# Share of Sc replaced by Y as a handle on the density of ScN (rock salt)

Let's find, for ScN (rock salt), the share of Sc replaced by Y at which the density is 5.1 g/cm³, allowing 0.1 g/cm³ either way. The calculations are done with r2SCAN+rVV10 in VASP. Our options for the calculation are 0, 25, 50, 75 and 100 %. Any answer has to be one of these.

First we try 25 %, which gives 4.7 g/cm³. This falls short of the target. One result alone doesn't tell us which way to go, so a second run at 0 % follows and gives 4.3 g/cm³. Put a straight line through the last two results and it crosses the target around 50 %. The closest setting on offer is 50 %, which gives 5.1 g/cm³. So we are within the tolerance of the target and can stop here.